Finding the strain along [010] under uniaxial stress that gives Ta2Nb2AsP3 (C2) a chosen mean nearest-neighbour distance

The aim is to find the strain along [010] under uniaxial stress at which Ta2Nb2AsP3 (C2) has a mean nearest-neighbour distance of 2.535 Å, within 0.001 Å. The runs use PET-MAD-S 1.6 in UPET. The possible settings are -3, -2, -1 and 0 %. Values between them were not calculated.

A first calculation at 0 % yields 2.538 Å. So far the value was too high. The search moved to −2 % because stretching a crystal usually moves its atoms apart. This run gave 2.532 Å.

A straight line through the last two runs reaches the target at about −1.0 %. The nearest available setting is −1 %. It gives 2.535 Å. The value is within the tolerance of the target, so the search stopped.